**Finding the strain along [1-100] under uniaxial stress that gives Ti2Ta2NbC5 (R3m) a wanted mean nearest-neighbour distance**

We look for the strain along [1-100] under uniaxial stress that brings the mean nearest-neighbour distance of Ti2Ta2NbC5 (R3m) to 2.1588 Å, allowing a deviation of 0.0010 Å. The runs are PBEsol calculations carried out in VASP 6.6.1. Calculations are available only at -3, -2, -1 and 0 %, so the answer has to be chosen from among these settings.

A first calculation at 0 % yields 2.1888 Å. We know that stretching a crystal usually moves its atoms apart. With the value so far too high, this tells us to continue with -2 %, and that run yields 2.1686 Å. A linear estimate based on the last two runs gives about -3.0 %. The nearest possible setting, -3 %, yields 2.1590 Å. This meets the target of 2.1588 Å within the tolerance, which ends the search.

Taken together, the runs described so far are these, listed in the order in which they were performed:

| strain (%) | mean nearest-neighbour distance (Å) |
|---|---|
| 0 | 2.1888 |
| -2 | 2.1686 |
| -3 | 2.1590 |